Using PBEsol in Quantum ESPRESSO 7.5, I searched 12 crystals that contain aluminium for a density of 5.11 g/cm³, within 0.10 g/cm³, one calculation at a time.

For every candidate, the mean atomic mass is already known:

```
candidate,structure,mean atomic mass (u)
GaAl3N4,Pm,25.8
VAl,WC type,39.0
Al2AsN,Cm,35.7
Zr2AlN,P6_3/mmc,55.9
AlGaSbN,Pmm2,58.1
Zn2Al2GaInO8,C2/m,35.5
Al2Ga2PN3,Pm,33.3
TiNbAl2,Pmmm,48.7
AlGa2InSe6,R3,75.5
Al5GaN6,P3m1,24.1
BaLaAlO4,I4mm,52.5
TiAlRu2,Heusler,69.2
```

Earlier results offer a useful hint for crystals that contain aluminium. Those with a higher mean atomic mass mostly also have a higher density, so I chose with that in mind. First up is VAl, with a density of 4.59 g/cm³. The value is too low, so the next candidate has a higher mean atomic mass: TiNbAl2, at 48.7 u, giving 5.04 g/cm³. That meets the target of 5.11 g/cm³, so this crystal is the one.